At which share of Al replaced by In does AlP (zinc blende) attain a Young's modulus of 132.21 GPa, within a tolerance of 2.00 GPa? Calculations with r2SCAN in VASP are used to answer this. Calculations are available only at the following settings: 0, 25, 50, 75 and 100 %.

A first calculation is carried out at 25 %. It gives 118.58 GPa.

The value falls short of the target, but one run alone does not indicate the direction of change. A second calculation at 75 % gives 97.25 GPa.

Since the previous step led away from the target, the setting is moved to the other side, to 0 %, where the result is 131.39 GPa.

This result is within the tolerance, and the search ends after three runs.